Screening crystals that contain sodium by elastic constant C44

Which of 15 crystals that contain sodium has an elastic constant C44 of 25.2 GPa, within 3.0 GPa? The elastic constant C44 is calculated with PBEsol in VASP, one candidate at a time. Each candidate's volume per atom is already known from earlier calculations, as listed below.

```
candidate         structure  volume per atom (Å³)
NaNbSe2            P6_3/mmc                  20.0
Na2Se                 Pn-3m                  40.3
K2NaRhF6              Fm-3m                  14.5
NaSrP                P4/nmm                  32.1
NaLi2As             Heusler                  16.2
NaNbS2             P6_3/mmc                  17.4
NaTl2RhF6             Fm-3m                  15.1
NaMgF3     cubic perovskite                  11.8
NaZnP                P4/nmm                  18.3
NaPb3            Cu3Au type                  28.5
NaLiLu2O4             I-4m2                  11.9
NaLaSi2O6            P4/mmm                   9.5
Na3AgO                Pm-3m                  19.4
Na2MgF4              I4/mmm                  12.6
NaHgSb             P6_3/mmc                  28.6
```

Earlier results for crystals that contain sodium suggest that a larger volume per atom usually comes with a lower elastic constant C44. The search uses this. The first candidate is Na3AgO, with an elastic constant C44 of 17.7 GPa. The result falls short of the target, so a crystal with a smaller volume per atom follows. NaZnP, with 18.3 Å³, gives 26.6 GPa. This crystal meets the target of 25.2 GPa, and the search ends after two runs.